In this example we have 15 crystals that contain barium and want to find one whose shear modulus is 21.23 GPa, within 3.00 GPa. The shear modulus is calculated for one candidate at a time, using MACE-MPA-0 in MACE. For each candidate we also know the formation energy from previous calculations. These values are collected in the following table.

| candidate | formation energy (eV/atom) |
|---|---|
| BaSrHfTaO6 (F-43m) | -3.248 |
| Ba2CaNb3O9 (Cmmm) | -2.874 |
| Ba2PbAs2 (Cmc2_1) | -0.827 |
| Ba3TaSn2O9 (P4/mmm) | -2.601 |
| Ba4Si3GeO12 (P1) | -2.952 |
| Ba4NaBi3O (I4/mcm) | -1.253 |
| Ba3HfTi2O9 (P-3m1) | -3.319 |
| BaMg2Bi2 (P-3m1) | -0.614 |
| Ba3ZrHf2O9 (P-3m1) | -3.478 |
| BaPd2P2 (I4/mmm) | -0.760 |
| Ba2Sr2Si5Sn3 (Cm) | -0.368 |
| Ba2NbBiO6 (Fm-3m) | -2.569 |
| BaSrGe2O6 (Fm-3m) | -2.262 |
| BaAl2P2 (P6_3/mmc) | -0.658 |
| Ba2Zr3SnO9 (P4/mmm) | -3.059 |

Earlier work on crystals that contain barium shows a trend that helps here, since a higher formation energy tends to come with a lower shear modulus. Following this trend, we can pick the next candidate more sensibly.

A first calculation for Ba3HfTi2O9 gives 98.87 GPa. Since the result is too high, the next candidate should have a higher formation energy. BaAl2P2, at -0.658 eV/atom, gives 40.68 GPa. This is too high, so we next try a crystal with a higher formation energy: Ba2Sr2Si5Sn3, whose formation energy is -0.368 eV/atom. It gives 22.18 GPa. With this result we have found the crystal we were after, and no further calculations are needed. In total, the search for 21.23 GPa took three runs.